Search among 12 crystals that contain molybdenum for a transverse speed of sound of 4.68 km/s (tolerance 0.08 km/s). Each candidate run separately, PET-MAD-S 1.6 in UPET 0.3.1. Mean atomic mass of each candidate, already known:

```
candidate,structure,mean atomic mass (u)
WMoC,Pca2_1,97
WMoSiN,Pmm2,80
WMoC,R3m,97
Zr2TiMoN4,P2/m,48
HfTa2MoC4,R3m,86
NbRuMoC,P-6m2,75
WMoSi4,Cmme,65
Ta3MoC4,Pmmm,86
Ru2Mo2As3C,P3m1,79
ScHfW2Mo2,Imm2,131
Ti2VMoN4,Cm,37
TaNb2Mo3,P4/mmm,109
```

Previous results for crystals that contain molybdenum: higher mean atomic mass, mostly lower transverse speed of sound. Used to order the candidates.

First candidate: HfTa2MoC4. Transverse speed of sound: 3.42 km/s.

This is too low, so the next candidate has a lower mean atomic mass: Ti2VMoN4, with 37 u. It gives 4.66 km/s.

This crystal fits. No further candidates checked.